The task is to pick from 15 crystals with the cubic perovskite structure the one whose minimum direct gap comes within 0.20 eV of 2.72 eV. Calculations with HSE06 in VASP are run for one candidate at a time. The crystal structures used here had been relaxed beforehand with another method, PBEsol. The mean atomic mass is already known for every candidate and is listed in the table below.

| candidate | mean atomic mass (u) |
|---|---|
| CsPbF3 | 79.42 |
| ZrGeO3 | 42.37 |
| SiPbO3 | 56.66 |
| KCdF3 | 41.70 |
| RbSnI3 | 116.98 |
| CsPbBr3 | 115.96 |
| CsHgF3 | 78.10 |
| RbGeI3 | 107.76 |
| CsPbCl3 | 89.29 |
| ScBiO3 | 60.39 |
| LiCdCl3 | 45.14 |
| CsPbI3 | 144.16 |
| NaCdCl3 | 48.35 |
| KMgH3 | 13.29 |
| CsCdCl3 | 70.33 |

Earlier results for crystals with the cubic perovskite structure show that mean atomic mass and minimum direct gap mostly move in opposite directions, so that a higher mean atomic mass tends to go with a smaller value of minimum direct gap. We use this to guide the choice among the candidates.

First we calculate CsPbF3 and obtain a minimum direct gap of 3.76 eV. The value lies above the target, so the next candidate should have a higher mean atomic mass. We take RbGeI3, with 107.76 u, and obtain 0.83 eV. A straight line through the last two results puts the target at a mean atomic mass of about 89.48 u. Of the candidates left, CsPbCl3 comes nearest with 89.29 u, and it gives 2.77 eV. This crystal is therefore the one we were looking for.